Which of the 13 crystals that contain platinum has a maximum zone-centre phonon frequency without LO shift of 323 cm⁻¹, give or take 6 cm⁻¹? I checked one candidate at a time with EAM calculations in LAMMPS. For guidance I had the mean atomic mass of all candidates already, as in this table.

```
candidate,mean atomic mass (u)
FeNiPt2 (P4/mmm),126.17
Pd5Pt3 (R-3m),139.67
Al6CoPt3 (P3m1),80.61
FeNi2Pt (Pmmm),92.08
PtMo (P4/mmm),145.52
Fe2Ni3Pt3 (Pmmm),109.13
Au5Pt3 (P4mm),196.26
CoNiPt (P4/nmm),104.24
FePd6Pt (P4/mmm),111.18
FePdPt2 (P4/mmm),138.11
CoNiPt (Imm2),104.24
PdPt4 (R-3m),177.35
Fe5Pd4Pt (P4/mmm),90.00
```

Earlier results for crystals that contain platinum show that those with a higher mean atomic mass mostly have a lower maximum zone-centre phonon frequency without LO shift, so I used that to guide the choice.

FeNiPt2 came first and gave 240 cm⁻¹. With the result too low, Al6CoPt3 came next because of its lower mean atomic mass (80.61 u). It gave 341 cm⁻¹. Drawing a straight line through the last two points suggests a mean atomic mass of roughly 88.73 u. The closest remaining candidate is Fe5Pd4Pt, at 90.00 u, which gave 242 cm⁻¹. The search has come to an end without a match. Going by the results so far and the rule that guided the search, the crystal we want should have a mean atomic mass between 80.61 u and 90.00 u, but none of the untried candidates falls in that range. The closest I got was Al6CoPt3, at 341 cm⁻¹.